Among 10 crystals that contain dysprosium, we looked for one with a mean nearest-neighbour distance of 1.838 Å, within 0.040 Å. The mean nearest-neighbour distance was calculated with PBEsol in the unnamed code, candidate by candidate.

The mean atomic mass did not need calculating. It was known for all candidates, as follows.

```
candidate,structure,mean atomic mass (u)
DyPtBi,half-Heusler,188.9
DyCo2Si2,I4/mmm,67.3
DyAl,CsCl type,94.7
DyNi2Si2,I4/mmm,67.2
DyRh3C,Pm-3m,96.6
LaDyNi2C4,Amm2,58.4
LiDySe2,R-3m,81.8
LiDy4Cd2Fe,R-3m,117.2
DyTaO4,P2/c,67.9
DyNiSb,half-Heusler,114.3
```

For crystals that contain dysprosium, earlier data linked mean atomic mass and mean nearest-neighbour distance. A higher mean atomic mass mostly came with a larger mean nearest-neighbour distance. That guided which candidate we tried. We started with DyAl. It gave 3.080 Å. Above the target. A crystal with a lower mean atomic mass was needed. We took LaDyNi2C4 (58.4 u), which gave 1.837 Å. That was within the tolerance, so this crystal was the one sought. No more crystals were tried.